Here we have 8 films with (110) faces, and we want the one whose minimum direct gap is 3.42 eV, within 0.10 eV. We'll compute minimum direct gap candidate by candidate with r2SCAN+rVV10 in the unnamed code. Earlier calculations give us the mean nearest-neighbour distance for each candidate, listed here:

\begin{tabular}{lrrr}
\hline
candidate & crystal structure & film & mean nearest-neighbour distance (Å) \\
\hline
HfNiGe(110) & half-Heusler & 8.2 Å & 2.437 \\
LaNiBi(110) & half-Heusler & 11.7 Å & 2.696 \\
Cu4SeO(110) & P-43m & 6.6 Å & 1.943 \\
AlN(110) & zinc blende & 13.9 Å & 1.857 \\
HgZnTe2(110) & I-42d & 8.9 Å & 2.645 \\
ScInN2(110) & P4/mmm & 4.5 Å & 2.192 \\
SiGeO4(110) & I4\_1md & 4.3 Å & 1.731 \\
YTaO4(110) & C2/c & 9.5 Å & 1.953 \\
\hline
\end{tabular}

Earlier results for films with (110) faces show that those with a larger mean nearest-neighbour distance mostly have a smaller minimum direct gap. We can use that to guide the choice. Starting with HfNiGe(110), the result is 0.35 eV. Too low. Next is SiGeO4(110), whose mean nearest-neighbour distance is smaller at 1.731 Å, and it gives 3.96 eV. Fitting a straight line through the last two results, we'd want a mean nearest-neighbour distance of roughly 1.837 Å. AlN(110) comes closest among the rest at 1.857 Å. It gives 3.40 eV. So the search stops here: this crystal is the one, found after three runs.